Among 11 films that contain caesium, one is sought whose ionisation energy lies within 0.20 eV of 5.85 eV. Candidates are calculated one after the other, using PBEsol in VASP 6.6.1.

For each candidate, the band gap is known from earlier calculations. The values follow.

<table>
<tr><th>candidate</th><th>crystal structure</th><th>film</th><th>band gap (eV)</th></tr>
<tr><td>CsKSiF6(110)</td><td>F-43m</td><td>12.1 Å</td><td>6.69</td></tr>
<tr><td>CsCl(110)</td><td>CsCl type</td><td>5.8 Å</td><td>4.45</td></tr>
<tr><td>Cs5Br4Cl(100)</td><td>I4/m</td><td>16.9 Å</td><td>4.07</td></tr>
<tr><td>CsCNO(100)</td><td>Pnma</td><td>3.9 Å</td><td>4.55</td></tr>
<tr><td>CsRb2K3Br6(11-20)</td><td>–</td><td>7 Å, Rb at the surface</td><td>3.89</td></tr>
<tr><td>CsI(110)</td><td>rock salt</td><td>5.4 Å</td><td>3.88</td></tr>
<tr><td>Cs2IF(100)</td><td>P4/mbm</td><td>13.1 Å</td><td>2.69</td></tr>
<tr><td>CsHgSe(001)</td><td>–</td><td>7 Å, Cs at the surface</td><td>0.99</td></tr>
<tr><td>Cs2NaFeF6(110)</td><td>Fm-3m</td><td>6.1 Å</td><td>1.42</td></tr>
<tr><td>Cs2SnBrCl5(100)</td><td>I4mm</td><td>11.1 Å</td><td>2.40</td></tr>
<tr><td>Cs2TiPCl(11-20)</td><td>P-6m2</td><td>4.3 Å</td><td>0.19</td></tr>
</table>

Among films that contain caesium, those with a larger band gap mostly have a higher ionisation energy. The search uses this as a guide.

The search starts with Cs2IF(100). The result is 3.47 eV.

This is too low. A crystal with a larger band gap is next: CsCNO(100), with 4.55 eV. It gives 5.90 eV.

This crystal is the one sought. The search ends.